**Search over biaxial strain in the (001) plane for a set mean nearest-neighbour distance of CdHg4Te5 (I-4m2)**

At what biaxial strain in the (001) plane does the mean nearest-neighbour distance of CdHg4Te5 (I-4m2) reach 2.798 Å, within 0.001 Å? To be settled by Stillinger-Weber calculations in LAMMPS. Only -3.6, -2.4, -1.2 and 0 % can be run, and nothing else is available.

First run at −1.2 %: 2.790 Å. 0 % next, because the value is too low and stretching a crystal usually moves its atoms apart. Result: 2.798 Å. This is close enough to 2.798 Å, so the search ends here, after two runs.